How the strain along [0001] under uniaxial stress must be set to reach the wanted mean nearest-neighbour distance in Na2Nb3S6 (R32)

Problem: at which strain along [0001] under uniaxial stress does the mean nearest-neighbour distance of Na2Nb3S6 (R32) reach 2.524 Å, to within 0.001 Å? This is answered by calculations with PBEsol in VASP 6.6.1. We may carry out runs at -1, 0, +1 and +2 % and at no intermediate or additional settings.

A first calculation at 0 % yields 2.529 Å.

The value so far is too high. Since stretching a crystal usually moves its atoms apart, the next setting to try is -1 %, which gives 2.524 Å.

This falls within the tolerance, which ends the search.